Calculations with PET-OMAD-S in UPET 0.3.1, one candidate at a time, look for an elastic constant C33 of 95.71 GPa within 20.00 GPa among 10 crystals of space group R-3m. Known volumes per atom of the candidates, taken from earlier calculations, are listed below.

| candidate | volume per atom (Å³) |
|---|---|
| CsBiSe2 | 33.04 |
| NaAg4Sb2 | 21.94 |
| ZnGeN2 | 9.47 |
| Hf2W3N5 | 10.53 |
| CsBiS2 | 29.57 |
| Y6ScAlN8 | 13.13 |
| V2O3 | 18.04 |
| KYS2 | 25.00 |
| TaNb | 18.16 |
| Ru3W | 14.16 |

Earlier results for crystals of space group R-3m show that a larger volume per atom mostly goes with a lower elastic constant C33. This guides the choice of candidates. The first candidate, Y6ScAlN8, gives 327.30 GPa. The result is too high, which points to a larger volume per atom. The next candidate is therefore NaAg4Sb2, with a volume per atom of 21.94 Å³, and it gives 42.23 GPa. Linear estimate: volume per atom of about 20.29 Å³. Closest remaining candidate TaNb (18.16 Å³) gives 185.66 GPa. No match found. The wanted crystal should have a volume per atom from 18.16 Å³ to 21.94 Å³, and none of the remaining candidates lies there. The nearest result was that of NaAg4Sb2, 42.23 GPa.